Target: density of TaMn3Zn4 (Cmmm) equal to 9.348 g/cm³ within 0.004 g/cm³, varying biaxial strain in the (100) plane. Method PBEsol, code GPAW 26.7.0. Only -1.5, -0.75, 0, +0.75 and +1.5 % can be run, and nothing in between.

A first run at 0 % yields 9.370 g/cm³.

The value so far is too high. Since stretching a crystal usually lowers its density, the next setting to try is +1.5 %, which gives 9.333 g/cm³.

A straight line through the last two runs hits the target at about +0.89 %. The nearest available setting is +0.75 %, which gives 9.348 g/cm³.

That is close enough to 9.348 g/cm³ to be within the tolerance, so no further runs are needed.